Search for the biaxial strain in the (110) plane that yields a specified volume per atom in Rb2HgO2 (I4/mmm)

For Rb2HgO2 (I4/mmm), the biaxial strain in the (110) plane is sought at which a volume per atom of 23.8 Å³ is obtained, with a tolerance of 0.1 Å³. All runs were carried out with PBEsol in VASP 6.6.1. The set of settings for which runs are possible is limited to -3, -2, -1 and 0 %.

The initial run is performed at 0 % and gives 24.1 Å³. The last value was found to be too high. This points to the side of -2 %, because stretching a crystal usually gives it more volume, and a value of 23.4 Å³ was obtained with that setting. A straight line through the last two results reaches the target at about -0.9 %. The nearest available setting, -1 %, gives 23.8 Å³. The result therefore agrees with the target of 23.8 Å³ within the tolerance, so no further runs were made. In total, three runs were required.